We determine the uniaxial strain along z at which the pressure of Au (fcc) reaches 3.6 GPa within 0.4 GPa, using PBEsol calculations in the unnamed code. We considered exclusively the values -2.5, -2, -1.5, -1, -0.5, +0.5, +1, +1.5, +2, +2.5 and +3 %.

The first run, at +1.5 %, gives -2.5 GPa.

The value so far is too low. Since stretching a crystal lowers the pressure in it, the next run uses -1 % and gives 1.8 GPa.

Following a straight line through the latest pair of runs points to roughly -2.05 %. The calculation at -2 % returns 3.8 GPa.

Agreement with the target of 3.6 GPa is within the tolerance, which concludes the search after three runs.